Data on LaFe2BiO6 (R3): band gap versus biaxial strain in the (11-20) plane

The search described below seeks the biaxial strain in the (11-20) plane at which LaFe2BiO6 (R3) has a band gap of 0.733 eV, within 0.020 eV, with every run done with PBE in VASP 6.6.1. Runs are available at -4.5, -3, -1.5 and 0 % and at no other settings, which means the setting in question can only be one of these.

The search begins at 0 %, where the result is 0.850 eV. With the first run placed at an extreme setting and its result too high, the remaining choices all lay on one side of it. The search therefore continued with -3 %, and the result there was 0.612 eV.

A straight line through the last two runs reaches the target at about -1.5 %, so the nearest available setting, -1.5 %, is taken next and gives 0.739 eV. This lies within the tolerance, so the search ends here after three runs.